We searched among 8 crystals that contain gold for one with a maximum zone-centre phonon frequency without LO shift of 196.8 cm⁻¹, within 3.0 cm⁻¹, calculating the maximum zone-centre phonon frequency without LO shift with AM05 in VASP for one candidate at a time.

As a guide to the search, the table below lists the mean atomic mass of each candidate, which is already known.

```
candidate     structure  mean atomic mass (u)
InAu2            I4/mmm                169.59
MgAuSb     half-Heusler                114.35
AgAu             P4/mmm                152.42
CuAu             P4/mmm                130.26
LaAu2            P6/mmm                177.62
AuPd             P4/mmm                151.69
Au2S              Pn-3m                142.00
YAu           CsCl type                142.94
```

Since earlier results for crystals that contain gold show that a lower maximum zone-centre phonon frequency without LO shift is mostly found where the mean atomic mass is higher, the search was directed accordingly.

1. The search started with AgAu, whose maximum zone-centre phonon frequency without LO shift comes out as 164.5 cm⁻¹.
2. This is below the target, so we turned to a crystal with a lower mean atomic mass, namely Au2S (142.00 u), which gives 403.4 cm⁻¹.
3. A straight line through the last two results puts the target at a mean atomic mass of about 151.01 u. Of those left, AuPd comes nearest (151.69 u), and it gives 195.9 cm⁻¹.

The crystal thus meets the target of 196.8 cm⁻¹ within the tolerance and is the one the search was aimed at.